Finding the share of Te replaced by Se that gives MgCdTeS (P3m1) a chosen band gap

This section searches for the share of Te replaced by Se that brings the band gap of MgCdTeS (P3m1) to 1.8 eV, to within 0.1 eV, using HSE06@PBE calculations in GPAW. The calculations start from structures that had been relaxed beforehand with PBE. Calculations can be run only at the settings 0, 33.3, 66.7 and 100 %, so the answer has to be taken from among these values.

The first run, at 100 %, gives 2.5 eV. The first run used a setting at one end of the available range, and its result was too high. Only settings on one side of it remain, so the next run uses 66.7 %, which gives 2.2 eV. A straight line through the last two runs reaches the target at about 22 %. The nearest available setting is 33.3 %, which gives 1.8 eV. The result lies within the tolerance, and the search stops here.